# Target exciton binding energy: a search through crystals that contain oxygen

Calculations with HSE06+BSE in VASP were run on 10 crystals that contain oxygen, one at a time, to find one whose exciton binding energy reached 0.56 eV within 0.03 eV. The crystal structures had been relaxed with HSE06 before these calculations.

For each candidate the refractive index at 589 nm with excitons had been calculated before. The table gives these values.

```
candidate,structure,"refractive index at 589 nm, with excitons"
TiO2,Pnma,2.49
SiO2,C2/m,1.75
NbAlO4,C2/m,2.07
ZrSnO4,I-4m2,2.03
Li2O,antifluorite,1.76
Ba2Al3GaO8,P3,1.77
TiSiO4,F-43m,1.69
BaSrHf2O6,Imm2,2.15
SiO2,P6_222,1.55
ZrTiO4,I-4m2,2.34
```

Earlier results for crystals that contain oxygen showed that those with a higher refractive index at 589 nm with excitons mostly had a smaller exciton binding energy. This guided the choice of candidates.

The search began with TiSiO4. Result: 2.29 eV.

Too high, so a crystal with a higher refractive index at 589 nm with excitons was taken next: ZrTiO4 (refractive index at 589 nm with excitons 2.34). It gave 0.62 eV.

The last result was above the target. Next was TiO2, chosen for its higher refractive index at 589 nm with excitons of 2.49, and it gave 0.54 eV.

The value fell within the tolerance, so the search ended with this crystal.